# Screening crystals that contain indium for a target Young's modulus

Calculations with PET-OMat-S in UPET 0.3.1, one candidate at a time, look for a Young's modulus of 91.3 GPa within 8.0 GPa among 12 crystals that contain indium.

The volume per atom of the candidates, from earlier calculations:

\begin{tabular}{lr}
\hline
candidate & volume per atom (Å³) \\
\hline
Al2InAs2P (I-4m2) & 24.37 \\
La2Sc2InN5 (C2/m) & 14.67 \\
InNi2Bi (Pmn2\_1) & 17.75 \\
AlGaInAs3 (P6\_3mc) & 25.59 \\
In4Sb3P (Pmm2) & 33.75 \\
Al2GaIn4B3Sb10 (C2) & 28.39 \\
InN (NiAs type) & 13.47 \\
YSc2InN4 (Cm) & 12.72 \\
Li4In2CoAg (R3m) & 16.32 \\
Sc2Al2GaInN6 (C2) & 10.53 \\
Al2In2Sb3As (Fmm2) & 31.36 \\
Y2Al4GaInN8 (C2/m) & 10.76 \\
\hline
\end{tabular}

In earlier results for crystals that contain indium, volumes per atom and Young's moduli mostly move in opposite directions: a larger volume per atom usually means a lower Young's modulus. This guides the choice.

The first candidate, Al2GaIn4B3Sb10, gives 69.0 GPa. Since the result falls short, the next pick has a smaller volume per atom: AlGaInAs3 at 25.59 Å³, yielding 81.2 GPa. By a straight line through the last two results, the target lies near a volume per atom of 23.27 Å³. Al2InAs2P, at 24.37 Å³, comes nearest and gives 88.9 GPa. This crystal is the one looked for, and the search ends here.